Finding the biaxial strain in the (100) plane that gives Al4Te2SeS (Pm) a target minimum direct gap

The target is a minimum direct gap of 1.50 eV for Al4Te2SeS (Pm), within 0.01 eV. We calculate with PBE in GPAW 26.7.0 to locate the biaxial strain in the (100) plane that gives it. Runs are available at -0.5, 0, +0.5 and +1 % and at no other setting.

Our first run uses +0.5 % and returns 1.53 eV. The result is too high. One point does not fix the direction, so we test 0 %, which yields 1.56 eV. A straight line through the last two runs reaches the target at about +1.00 %. The nearest available setting, +1 %, gives 1.50 eV. That meets the target of 1.50 eV within the tolerance, and the search stops after three runs.

The table that follows summarizes the runs above, ordered as we make them.

| strain (%) | minimum direct gap (eV) |
|---|---|
| 0.5 | 1.53 |
| 0 | 1.56 |
| 1 | 1.50 |